Matching a required band gap among crystals of three elements

Which of 10 crystals of three elements reaches a band gap of 3.55 eV, within 0.20 eV? Candidates are calculated one after another with PBE+D3(BJ) in VASP 6.6.1. Candidates and their mean atomic mass, known beforehand:

```
candidate,structure,mean atomic mass (u)
H5C2Cl,P1,8
WBr2Cl2,Cmmm,83
TiHSe2,P-3m1,52
Hf5Se8S2,Cm,106
H12C4Cl3,P1,9
Sn5Se6S4,P1,80
ScSF,P-6m2,32
RbZnH3,cubic perovskite,31
H3CCl,P1,10
H2C2O,P2_1,8
```

For crystals of three elements, earlier results link a higher mean atomic mass to a smaller band gap in most cases. This trend guides which candidate comes next. Candidate one, RbZnH3, yields 0.00 eV. The value is too low. H2C2O, whose mean atomic mass is lower at 8 u, gives 3.55 eV. The result lies within the tolerance, so the search stops at this crystal.